## Finding the thickness of a film with (110) faces that gives Y4HfN5 (I4/m) a chosen density of states near the Fermi level

For Y4HfN5 (I4/m) I look for the thickness of a film with (110) faces at which the density of states near the Fermi level comes to 0.20 states/eV per atom, within 0.01 states/eV per atom, using r2SCAN calculations in the unnamed plane-wave code. My calculations are limited to the following settings: 5.3, 10.7, 16 and 21.3 Å.

At 16 Å I obtain 0.23 states/eV per atom. The result lies above the target, and a second run is needed to find the direction. At 21.3 Å it comes out at 0.20 states/eV per atom. That is within the tolerance, so I stop here.